Shear strain ε_xz and the energy above the undeformed crystal of ZnO (wurtzite): locating a target value

We want the energy above the undeformed crystal of ZnO (wurtzite) to be 1.0 meV/atom, within 0.1 meV/atom. The question is which shear strain ε_xz gives this. Calculations with LDA in the unnamed plane-wave code answer it. The runs can be done at +0.33, +0.67, +1, +1.33, +1.67 and +2 %. No other settings are possible.

The first run is at +1 %. It gives 0.5 meV/atom. We have a value that is too low. It is known that the energy rises as the crystal is deformed further. This points to +2 % as the next setting. That run gives 2.1 meV/atom.

The results at +1 % and +2 % lie on either side of the target. We try +1.67 %, which lies between them. The result is 1.5 meV/atom. The target lies between the results at +1 % and +1.67 %. So the next run is at +1.33 %, between the two. It gives 1.0 meV/atom. This is within the tolerance, so the search ends.